Calculations with SevenNet-l3i5 in SevenNet are used to find which of 9 crystals of space group P2_1/m has a minimum optical phonon frequency of 67.2 cm⁻¹ to within 4.0 cm⁻¹, treating one candidate at a time. For each candidate, the volume per atom has already been calculated. The values are as follows.

| candidate | volume per atom (Å³) |
|---|---|
| AuPtSi2 | 17.1 |
| NiPtSiGe | 14.6 |
| VCo2PdSi2 | 12.4 |
| CoNiSiGe | 12.8 |
| PtIrSi2 | 15.1 |
| In2NiPd | 17.7 |
| Ni2SiGe | 12.9 |
| SiGeSnN4 | 13.4 |
| HfTiGe2 | 17.4 |

In earlier results for crystals of space group P2_1/m, the volumes per atom and minimum optical phonon frequencies mostly move in opposite directions: a larger volume per atom goes with a lower minimum optical phonon frequency. The search draws on this.

1. The first candidate is CoNiSiGe, with a calculated minimum optical phonon frequency of 112.8 cm⁻¹.
2. Since the value exceeds the target, the next candidate should have a larger volume per atom. The calculation for NiPtSiGe, whose volume per atom is 14.6 Å³, gives 66.4 cm⁻¹.

With this result inside the tolerance, the search identifies this crystal as the one sought.